The aim is to find, among 9 crystals of the Cu3Au type, one with a maximum zone-centre phonon frequency without LO shift of 105.8 cm⁻¹ (tolerance 5.0 cm⁻¹). Candidates are calculated one by one using SevenNet-0 in SevenNet 0.13.0. For each candidate, the mean nearest-neighbour distance is already known from earlier calculations and is given here.

<table>
<tr><th>candidate</th><th>mean nearest-neighbour distance (Å)</th></tr>
<tr><td>Co3W</td><td>2.5470</td></tr>
<tr><td>TaAl3</td><td>2.8262</td></tr>
<tr><td>TaCd3</td><td>3.0522</td></tr>
<tr><td>TaRu3</td><td>2.7617</td></tr>
<tr><td>ThPb3</td><td>3.4837</td></tr>
<tr><td>Ti3Mn</td><td>2.7870</td></tr>
<tr><td>VAg3</td><td>2.8998</td></tr>
<tr><td>Ag3Pt</td><td>2.9025</td></tr>
<tr><td>CrAu3</td><td>2.9113</td></tr>
</table>

The choice was guided by earlier results for crystals of the Cu3Au type: where the mean nearest-neighbour distance is larger, the maximum zone-centre phonon frequency without LO shift is mostly lower.

TaRu3 is calculated first and gives 144.1 cm⁻¹.

With the result too high, the next choice is CrAu3, which has a larger mean nearest-neighbour distance (2.9113 Å). The calculation gives 103.8 cm⁻¹.

The result lies within the tolerance, which makes this the crystal being looked for.